The task is to find, among 8 crystals of space group P6/mmm, one with a density of 10.159 g/cm³ within 0.700 g/cm³. Candidates are calculated one after another using BLYP in the unnamed plane-wave code. The mean atomic mass needs no calculation, as it is known for all candidates. It is shown in the table below.

```
candidate	mean atomic mass (u)
Be	9.0
Sb	121.8
Ru	101.1
Re	186.2
B	10.8
Ta	180.9
Pt	195.1
Cu	63.5
```

Among crystals of space group P6/mmm, a higher mean atomic mass has mostly gone with a higher density in earlier results. This helps us decide which candidate to try.

For Ru, the first candidate, the calculated density is 11.337 g/cm³. Too high. A lower mean atomic mass should help, so B is next, with a mean atomic mass of 10.8 u. It gives 2.575 g/cm³. This is too low, so the next candidate should have a higher mean atomic mass: Cu, with 63.5 u. It gives 8.153 g/cm³. Over three runs, no crystal matched. Taking the results and the search rule together, the mean atomic mass of the crystal sought ought to lie between 63.5 u and 101.1 u. No candidate left untried has a value in that range, so the search ends here. The best result was 11.337 g/cm³, for Ru.